**Setting the minimum direct gap of ScInN2 (P3m1) through the biaxial strain in the (0001) plane**

At what biaxial strain in the (0001) plane does the minimum direct gap of ScInN2 (P3m1) reach 1.44 eV, to within 0.01 eV? This is answered with a series of PBEsol calculations in VASP 6.6.1. Only the settings -1, 0, +1 and +2 % are available for runs in this workflow.

Starting at +2 % gives a value of 1.35 eV. With the first run at the limit of the range giving too low a value, the remaining settings all lie on one side of it. Of these, 0 % is taken next. The result is 1.44 eV. With this value inside the tolerance, the workflow finishes.